## Locating a desired value of transverse speed of sound among crystals that contain lutetium

The question is which of 14 crystals that contain lutetium has a transverse speed of sound of 3.60 km/s, within 0.09 km/s. The transverse speed of sound is calculated with PET-OMAD-S in UPET, one candidate at a time.

The candidates and their mean nearest-neighbour distance, as known from earlier calculations, are set out below.

| candidate | structure | mean nearest-neighbour distance (Å) |
|---|---|---|
| LuRh3B | Pm-3m | 2.2326 |
| LuPd2Pb | Heusler | 2.9102 |
| La3Lu4ScS12 | Pm | 2.6433 |
| LuPd2Sn | Heusler | 2.8671 |
| Lu3TiN4 | Pm-3m | 2.2764 |
| Lu2Pt2BiSb | R3m | 2.7968 |
| Lu3InPt3Sn2 | Amm2 | 2.8145 |
| LuPO4 | I4_1/amd | 1.6717 |
| KLuS2 | R-3m | 2.8036 |
| LuBi2ClO4 | P4/mmm | 2.3724 |
| Lu2ZrB6 | R-3m | 2.0637 |
| LuPdSb | half-Heusler | 2.7909 |
| LuS | rock salt | 2.6572 |
| LuNi2Sn | Heusler | 2.7351 |

Earlier results for crystals that contain lutetium show that those with a larger mean nearest-neighbour distance mostly have a lower transverse speed of sound, and this trend guided the choice. A calculation for Lu3InPt3Sn2, the first candidate, yields 1.82 km/s. As the value is below the target, Lu2ZrB6 is chosen next for its smaller mean nearest-neighbour distance of 2.0637 Å, and it gives 4.29 km/s. Drawing a straight line through the last two points suggests a mean nearest-neighbour distance of roughly 2.2734 Å, and Lu3TiN4, at 2.2764 Å, is the closest candidate left. Its value is 3.86 km/s. A straight line through the last two results puts the target at a mean nearest-neighbour distance of about 2.4050 Å. Of the remaining candidates, LuBi2ClO4 comes closest with 2.3724 Å, and it gives 2.29 km/s. The search ended without a match. Taken together, the results and the rule that guided the search place the sought crystal at a mean nearest-neighbour distance between 2.2764 Å and 2.3724 Å, yet none of the remaining candidates falls within that interval. The closest value obtained was that of Lu3TiN4, at 3.86 km/s.